The task is to find, among 13 crystals that contain tellurium, one with a transverse speed of sound within 0.030 km/s of 1.491 km/s. Each candidate requires a separate PET-OMAD-S calculation in UPET.

Values of mean atomic mass, already known for all candidates, are as follows.

| candidate | structure | mean atomic mass (u) |
|---|---|---|
| Zn2Hg2TeS3 | P3m1 | 94.47 |
| Zn4TeO3 | P-43m | 54.64 |
| Cd2TeS | P3m1 | 96.12 |
| ZnBe3Te4 | P-43m | 75.35 |
| NaMg2AlTe4 | I-42m | 76.12 |
| Mg2Zn4Te3S3 | Cm | 65.76 |
| MgCd2TeS2 | P3m1 | 73.47 |
| CsLiTe | P4/nmm | 89.15 |
| GaIn3Te3Se | Cm | 109.49 |
| HfTeS | F-43m | 112.72 |
| In6Te7 | P2_1/m | 121.70 |
| SrGeTeS6 | P-31c | 53.36 |
| Mg4TeSe2S | Cm | 51.85 |

The choice is guided by earlier results for crystals that contain tellurium, in which a higher mean atomic mass was mostly accompanied by a lower transverse speed of sound. SrGeTeS6 is calculated first. Its transverse speed of sound is 2.226 km/s. Too high. Next: Cd2TeS, with a higher mean atomic mass (96.12 u). Result: 1.478 km/s. This crystal is the one sought, and the search ends after two runs.